## Finding a crystal of the right minimum direct gap among crystals that contain cadmium

Among 8 crystals that contain cadmium, we look for one whose minimum direct gap is 1.848 eV, allowing 0.030 eV. Each candidate's minimum direct gap is calculated in turn using r2SCAN+SOC in the unnamed code. The crystal structures had been relaxed beforehand with a different method, PBEsol. The following list gives the known mean atomic mass for all candidates.

\begin{tabular}{lrr}
\hline
candidate & structure & mean atomic mass (u) \\
\hline
CdPbSe2 & P3m1 & 119.39 \\
MgCdSe2 & P3m1 & 73.66 \\
ZnCdSe2 & R3m & 83.93 \\
Mg2Zn2CdS5 & R3m & 45.21 \\
ZnCdSe2 & P3m1 & 83.93 \\
ZnCdTe2 & R3m & 108.25 \\
Mg3Cd3SeS5 & Pmm2 & 54.12 \\
Cd3HgTe3S & Pmm2 & 119.08 \\
\hline
\end{tabular}

Since earlier results for crystals that contain cadmium show that a higher mean atomic mass mostly comes with a smaller minimum direct gap, we choose the next candidate with this in mind. We start with Cd3HgTe3S and obtain a minimum direct gap of 0.378 eV. As this falls short, the next choice is Mg2Zn2CdS5, whose mean atomic mass of 45.21 u is lower, and its result is 2.336 eV. The result is too high, so we pick MgCdSe2, which has a higher mean atomic mass of 73.66 u. Its calculation gives 1.852 eV. MgCdSe2 meets the target of 1.848 eV with 1.852 eV, after three runs.